**Selecting from crystals of space group R32 that contain oxygen by longitudinal speed of sound**

The aim is to find, among 9 crystals of space group R32 that contain oxygen, one with a longitudinal speed of sound of 4.51 km/s, within 0.20 km/s. Candidates are calculated one after another with SevenNet-l3i5 in SevenNet.

The mean atomic mass is already known for every candidate:

```
candidate   mean atomic mass (u)
Sc3AlO6                    25.78
CdPbO3                     73.52
ScGaO3                     32.54
Al2PbB2O7                  32.90
RbMg2BO3F2                 25.65
LaScO3                     46.37
ScAlO3                     23.99
KBe2BH2O3                  13.11
CdSnO3                     55.82
```

For crystals of space group R32 that contain oxygen, earlier results show that the longitudinal speed of sound is mostly lower where the mean atomic mass is higher. This helps in choosing which candidate to try.

First comes ScAlO3, with a longitudinal speed of sound of 9.17 km/s.

Since the value is too high, CdPbO3 is chosen next for its higher mean atomic mass, 73.52 u. It gives 4.40 km/s.

The result meets the target value 4.51 km/s. This crystal is the one sought, found after two runs.